Finding the share of Bi replaced by Sb that gives Bi2TeSe2 (single layer) the wanted ionisation energy

I want to know at which share of Bi replaced by Sb the ionisation energy of Bi2TeSe2 (single layer) comes to 6.64 eV, within 0.03 eV. To find out, I run PBE0@PBE calculations in GPAW. Before these calculations, I relaxed the crystal structures with PBE. I can only run the calculation at the following settings: 0, 25, 50, 75 and 100 %.

I begin at 25 %, which gives 6.41 eV.

The value is too low. With only one run I cannot tell in which direction to move, so I try 0 % next and obtain 6.66 eV.

This is within the tolerance, so the search ends here.

Between the runs, an interpolation places exactly 6.64 eV at roughly 2.0 %.